Finding a target elastic constant C13 among crystals that contain rhenium

The aim is to find, among 10 crystals that contain rhenium, one with an elastic constant C13 of 219 GPa, to within 9 GPa. Candidates are calculated one after another with SevenNet-l3i5, using SevenNet 0.13.0.

The table below collects the formation energy for every candidate, as found in earlier calculations.

| candidate | formation energy (eV/atom) |
|---|---|
| Al2Re (CdI2 type) | -0.2923 |
| AlCoNiRe (P4mm) | -0.1809 |
| Re2W3 (R-3m) | 0.0393 |
| AgRe4 (I4/mmm) | 0.2451 |
| ReMoP2 (P-3m1) | -0.4208 |
| NaReO4 (I4_1/a) | -1.8076 |
| NaCuRe2O8 (I-4) | -1.4702 |
| AgReO4 (I4_1/a) | -1.2457 |
| Hf2VRe3 (P6_3/mmc) | -0.4215 |
| Re3MoTe4S4 (R3m) | -0.4709 |

Among crystals that contain rhenium, a higher formation energy has mostly gone with a higher elastic constant C13 in earlier results. The search uses this to pick candidates.

The first candidate is AgRe4, with an elastic constant C13 of 250 GPa.

Too high, so a lower formation energy is wanted next. Re2W3, with 0.0393 eV/atom, gives 223 GPa.

Since this lies within the tolerance, the search ends with this crystal.